Calculations with PET-OMAD-S in UPET 0.3.1 were used to determine at which pressure the lattice parameter c of NiAs (NiAs type) comes to 4.9368 Å, within 0.0040 Å. Runs are available at 0, 2, 4 and 8 GPa and at no other settings, which means the setting in question can only be one of these.

The initial run is made at 0 GPa and gives 4.9597 Å.

It is known that pressure usually shortens the lattice parameters. With the current value too high, this pointed the search toward 4 GPa, and the run there gave 4.9158 Å.

A straight line through the last two runs reaches the target at about 2.1 GPa, so the nearest available setting, 2 GPa, is taken next and gives 4.9364 Å.

Since the value is within the tolerance, the search ends at this run, having used three runs in total.